# Finding the strain along [010] under uniaxial stress that gives ScAl5N6 (C2/m) a chosen uniaxial stress

In this search, the setting that changes is the strain along [010] under uniaxial stress, and the goal is a uniaxial stress of 6.563 GPa for ScAl5N6 (C2/m), within 0.900 GPa. All runs use PBEsol in Quantum ESPRESSO. Only the following settings can be computed: -2, -1, +1 and +2 %.

At -1 %, the starting point, the result is -5.028 GPa.

With the current result too low, physics offers a clear hint: more stretching needs more tensile stress. Following that hint, the search moves to +2 %, which gives 9.098 GPa.

Following a straight line through the latest two runs leads to roughly +1.5 %. At +1 %, the closest setting, the value is 4.753 GPa.

The search ends without a match. Between +1 % and +2 %, which sit next to each other among the available settings, the result passes through 6.563 GPa, but neither run lands close enough. Of the two, +1 % comes nearest, at 4.753 GPa. Interpolating in a straight line suggests the target would be reached at about +1.4 %.